This entry records a search for the pressure that brings the lattice parameter c of ZnO (wurtzite) to 5.049 Å, with a tolerance of 0.009 Å. Each run uses PET-OMAD-S in UPET 0.3.1. Calculations are available only at 0, 5, 10 and 20 GPa.

A first run at 0 GPa yields 5.217 Å. At this stage the result is too high. It is known that pressure usually shortens the lattice parameters, so the search moved to 10 GPa, which gave 5.116 Å.

On a linear estimate from the two latest runs, the target lies near 16.6 GPa. The nearest setting is 20 GPa, giving 5.044 Å. This lies within the tolerance, so the search ends here.